At what pressure does the mean nearest-neighbour distance of AlCu2Ir (R3m) reach 2.437 Å, within 0.002 Å? Calculations with r2SCAN in VASP answer this. The available settings are 0, 2.5, 5 and 7.5 GPa. No others can be computed.

A first calculation at 0 GPa gives 2.470 Å. The result is too high, and pressure usually brings the atoms closer together. So 2.5 GPa is the next setting. It yields 2.458 Å. A straight line through the last two runs reaches the target near 6.9 GPa. The nearest available setting is 7.5 GPa, which gives 2.436 Å. Close enough to the target of 2.437 Å. The search ends after three runs.